### Finding the right formation energy among crystals of space group Pm

The goal was to find, among 10 crystals of space group Pm, a crystal with a formation energy of -1.1875 eV/atom, give or take 0.0400 eV/atom. Candidates were calculated one by one with PBEsol in Quantum ESPRESSO.

For each candidate, the mean atomic mass was known beforehand:

\begin{tabular}{lr}
\hline
candidate & mean atomic mass (u) \\
\hline
Zr2CoCu & 76 \\
YAlGa2P4 & 47 \\
Ga8Sb2As3P3 & 70 \\
TiNbV2S8 & 42 \\
ZrSi5N8 & 25 \\
NiPdPt2Si2Ge2 & 95 \\
ScAl2InN4 & 34 \\
Ta3NbSe10 & 102 \\
Ti2NiWSi4 & 56 \\
HfV3O8 & 38 \\
\hline
\end{tabular}

For crystals of space group Pm, earlier results suggested that a higher mean atomic mass usually meant a higher formation energy, so the search followed that lead.

1. First came ScAl2InN4, and its formation energy turned out to be -1.1022 eV/atom.
2. That was too high, so the next candidate had a lower mean atomic mass: ZrSi5N8, with 25 u. It gave -1.1744 eV/atom.

With that result, the search had found its crystal after two runs.